## Finding a target maximum atomic spin moment among crystals of two elements

We look among 13 crystals of two elements for one with a maximum atomic spin moment of 2.551 μB, within 0.090 μB. The maximum atomic spin moment is calculated with PBEsol in SIESTA, one candidate after another.

We begin from the density of states near the Fermi level of the candidates, taken from earlier calculations and given in the table that follows.

| candidate | structure | DOS within 0.2 eV of the Fermi level (states/eV per atom) |
|---|---|---|
| FeNi | C2 | 0.80 |
| MnW | Cmmm | 0.86 |
| CoAg | WC type | 1.18 |
| FeNi | WC type | 0.85 |
| Ni4Pd | C2/m | 1.65 |
| FeNi2 | I4/mmm | 0.81 |
| Co2N3 | P-3m1 | 0.84 |
| NiPt | Pmmn | 1.50 |
| Mn3Sn | P6_3/mmc | 1.02 |
| CoAg | CsCl type | 1.16 |
| Fe3Pd | Fm-3m | 0.94 |
| FeW3 | Fm-3m | 0.57 |
| MnAs | zinc blende | 0.79 |

We know from earlier results that, within crystals of two elements, a higher density of states near the Fermi level usually comes with a smaller maximum atomic spin moment, and we let this guide the choice. Starting with MnAs, we obtain a maximum atomic spin moment of 3.626 μB. To bring the value down, the next candidate is CoAg (WC type), with a higher density of states near the Fermi level, namely 1.18 states/eV per atom. Its result is 1.740 μB. If the value changed linearly with the density of states near the Fermi level, the target would lie at about 1.01 states/eV per atom. Of the candidates still open, Mn3Sn (1.02 states/eV per atom) is the closest, and it gives 1.658 μB. Here the rule of thumb fails, since Mn3Sn lies further from the target than before. Other factors besides the density of states near the Fermi level play a part, and the search continues. We are below the target, so a crystal with a lower density of states near the Fermi level comes next. For FeNi (C2), with 0.80 states/eV per atom, the value is 2.570 μB. Since the result falls within the tolerance, the search ends with this crystal.